Calculations with PBE, done in VASP 6.6.1, are used to find the biaxial strain in the (110) plane at which the volume per atom of NiO (rock salt) comes to 9.27 Å³, within a tolerance of 0.01 Å³. For reference, the available settings are -3, -2, -1 and 0 %, and no others.

A first run is made at −3 %. The result is 9.11 Å³. A value that is too low calls for a change of setting, and stretching a crystal usually gives it more volume. The next choice is −2 %, with a result of 9.19 Å³. A linear estimate based on the two most recent runs points to about −1.0 %. Running at the nearest setting, −1 %, gives 9.27 Å³. The search is complete: −1 % gives 9.27 Å³, within the tolerance.